Sought here is the biaxial strain in the (001) plane at which TiCoAuMo (P4mm) attains a Fermi velocity of 2.644 ×10⁵ m/s, within 0.010 ×10⁵ m/s, as calculated with PBE in VASP. For this search, the permitted settings are -1.6, -0.8, 0, +0.8 and +1.6 % and no others.

The first run, at +0.8 %, gives 2.564 ×10⁵ m/s. The result falls short of the target. To find which way to move, a second run is made at −0.8 %, with 2.700 ×10⁵ m/s. According to a straight line through the last two runs, about −0.14 % should meet the target. The run at 0 %, the closest setting, gives 2.637 ×10⁵ m/s. With this, the search is complete after three runs.